We seek, among 11 crystals that contain aluminium, a crystal with a formation energy of -0.2237 eV/atom to within 0.0200 eV/atom. Each candidate is calculated in turn with MACE-MPA-0, using MACE.

As a starting point, the following table lists the volume per atom for each candidate, as known from earlier calculations.

```
candidate,volume per atom (Å³)
ZnAl2O4 (Pnma),9.6
Mn2AlGa (Pmmm),13.5
Li2Al2P2IBr (P3m1),26.3
Nb3AlCN3 (Pmm2),10.7
AlGaBAs3 (C222_1),20.1
Al2Ga4As5P (P1),23.2
Al2Ga2Sb3P (Pm),27.5
Al3Ga2Sb4As (Imm2),28.5
AlGa5SbAs5 (P3m1),24.6
Al10CoMo (R-3),14.7
Al6Co2NiCuRh2 (Pmm2),12.6
```

For crystals that contain aluminium, earlier results suggest a simple guide: a larger volume per atom usually comes with a higher formation energy. The choice of candidates follows this rule.

The search starts with Al10CoMo, and the result is -0.1687 eV/atom. This is too high, so a crystal with a smaller volume per atom comes next: Mn2AlGa, whose volume per atom is 13.5 Å³. It gives -0.2331 eV/atom. With this value inside the tolerance, the crystal in question has been found.